We ask which of 11 crystals of space group I4/m has an elastic constant C11 of 338.32 GPa, within 10.00 GPa. We compute the elastic constant C11 for one candidate at a time with PET-OMat-S in UPET. The following table lists the formation energy of every candidate from earlier calculations.

```json
[
  {"candidate": "Hf5P4C", "formation energy (eV/atom)": -1.15},
  {"candidate": "Nb4C5", "formation energy (eV/atom)": -0.05},
  {"candidate": "Sc4GaN5", "formation energy (eV/atom)": -1.55},
  {"candidate": "CrNi4", "formation energy (eV/atom)": -0.02},
  {"candidate": "Hf5CN4", "formation energy (eV/atom)": -1.68},
  {"candidate": "HfTi4N5", "formation energy (eV/atom)": -1.78},
  {"candidate": "V5CN4", "formation energy (eV/atom)": -0.94},
  {"candidate": "B2Te5", "formation energy (eV/atom)": 0.20},
  {"candidate": "CoNi4Si10", "formation energy (eV/atom)": -0.39},
  {"candidate": "Sc4InN5", "formation energy (eV/atom)": -1.50},
  {"candidate": "AlPt4", "formation energy (eV/atom)": -0.47}
]
```

In earlier results for crystals of space group I4/m, a higher formation energy usually accompanies a lower elastic constant C11. Candidates are chosen with this in mind.

The first candidate is B2Te5. Its elastic constant C11 comes out as 55.29 GPa.

The value lies below the target, so we move to a lower formation energy. Sc4InN5 has -1.50 eV/atom and gives 341.27 GPa.

With this result inside the tolerance, the search identifies this crystal and stops.